## Tuning the biaxial strain in its plane to reach a chosen minimum direct gap for AlPN2 (single layer)

For AlPN2 (single layer), the question was which biaxial strain in its plane would bring the minimum direct gap to 2.19 eV, within 0.02 eV. Runs with PBE in ABINIT were made to settle it. Runs could be carried out only at -0.8, 0, +0.8 and +1.6 %, so the search was restricted to these settings.

The search started with a run at +0.8 %, which gave 2.04 eV.

The value was too low. Since one run could not tell us the direction, we tried +1.6 % next and obtained 1.90 eV.

A straight line through the last two runs reached the target at about -0.06 %. The nearest available setting was 0 %, which gave 2.18 eV.

With the result inside the tolerance around the target of 2.19 eV, the search finished after three runs.